The question here is which pressure gives YSe (rock salt) a Fermi velocity of 9.053 ×10⁵ m/s, within 0.020 ×10⁵ m/s. It is answered by a series of rSCAN calculations in GPAW. Calculations are available only at the settings 0, 1.5, 3 and 4.5 GPa.

At 0 GPa, the first calculation yields 8.581 ×10⁵ m/s. The result of the first run, made at an end of the range, is too low. Only settings on one side are left, and 3 GPa comes next, giving 8.903 ×10⁵ m/s. A straight line fitted to the previous two runs crosses the target at about 4.4 GPa. The next calculation uses the closest available setting, 4.5 GPa, and yields 9.047 ×10⁵ m/s. That result is within the tolerance, and the search is complete after three runs.